We're looking among 8 crystals that contain scandium for one with a volume per atom of 13.88 Å³, to within 0.20 Å³. We work through them one by one, using MACE-MPA-0 in MACE 0.3.16.

For guidance, this is the known mean atomic mass of each candidate:

```
candidate   structure  mean atomic mass (u)
ScPdRu           Imma                  84.1
ScMn4Al8       I4/mmm                  37.0
Y2ScGaN4         R-3m                  43.6
ScGa2InO6        Imm2                  39.5
Sc3GaN4          Pmmm                  32.6
ScGa4Mo2       I4/mmm                  73.7
ScTaPb2O6      P4/mmm                  73.6
SrScTaZnO6      F-43m                  47.5
```

Earlier results for crystals that contain scandium show that those with a higher mean atomic mass mostly have a larger volume per atom. We can use that to guide the choice.

Our first calculation is for SrScTaZnO6, and it gives 12.67 Å³. Too low. Next is ScTaPb2O6, whose mean atomic mass is higher at 73.6 u, and it gives 13.85 Å³. So the search stops here: this crystal is the one, found after two runs.